### Target volume per atom for Ni3IrSi2Ge2 (Pm): scan of strain along [001] under uniaxial stress

Sought: the strain along [001] under uniaxial stress at which Ni3IrSi2Ge2 (Pm) has a volume per atom of 13.074 Å³, within 0.010 Å³. Calculations with PBEsol in VASP 6.6.1. Only the settings -2.4, -1.2, 0, +1.2 and +2.4 % are available for runs.

The first run, at 0 %, gives 13.125 Å³.

As stretching a crystal usually gives it more volume, a value that is too high points to -1.2 %. That run gives 13.073 Å³.

The search is complete after two runs, as this result lies within tolerance.